At what biaxial strain in the (001) plane does the volume per atom of BaPd2SbP (P4mm) come to 23.881 Å³, within 0.040 Å³? This is settled by calculations with VASP 6.6.1 using PBE. Calculations are available only at -2, -1, 0, +1 and +2 %, so the answer has to be drawn from these settings.

A calculation at −1 % provides the starting value of 23.651 Å³. The result so far was too low, and since stretching a crystal usually gives it more volume, the next run used 0 %, which gave 23.862 Å³. The result is therefore close enough to the target, and the search concluded after two runs.